At which biaxial strain in the (0001) plane does the electronic permittivity of MoS2 (P6_3/mmc) reach 12.887, within 0.010? Calculations with PBE+D3(BJ) in VASP can answer this. Runs were possible at a fixed set of settings only. These were -0.5, 0, +0.5 and +1 %.

At 0 %, the calculation gives 12.739. The result is below the target. We need a second point to learn the direction. At +0.5 %, we get 12.808. A linear estimate from the last two results points to about +1.07 %. We run the closest setting, +1 %, and get 12.886. That meets the target of 12.887, so the search is over.